The task: find the biaxial strain in the (001) plane at which TiSiC2 (Cm) has a density of 3.538 g/cm³, to within 0.007 g/cm³. Each run is a PET-OMat-S calculation in UPET 0.3.1. Only the settings -1.6, -0.8, 0, +0.8 and +1.6 % are available for runs.

The first run, at 0 %, gives 3.489 g/cm³.

So far the result is too low. We know that stretching a crystal usually lowers its density, so we move to −1.6 % and get 3.558 g/cm³.

Draw a straight line through the last two results: it hits the target near −1.14 %. The nearest setting we can use is −0.8 %, and it gives 3.523 g/cm³.

No setting hits the target. The neighbours −1.6 % and −0.8 % give results on either side of 3.538 g/cm³, but neither is within the tolerance. The closer one is −0.8 %, with 3.523 g/cm³. A straight line between the two reaches 3.538 g/cm³ at about −1.14 %.